For MoSi2 (I4/mmm), the goal is a mean nearest-neighbour distance of 2.583 Å within 0.002 Å, and the pressure that gives it is sought through PBE calculations in SIESTA. Runs are possible at 0, 3, 6, 9 and 12 GPa only, so the answer has to be one of these settings.

The search begins at 0 GPa, with a result of 2.615 Å.

The value so far is too high. Since pressure usually brings the atoms closer together, the next setting is 6 GPa, which gives 2.597 Å.

Linear estimation from the last two runs gives about 10.7 GPa. At 12 GPa, the closest setting available, the result is 2.582 Å.

With this value inside the tolerance, the search stops after three runs.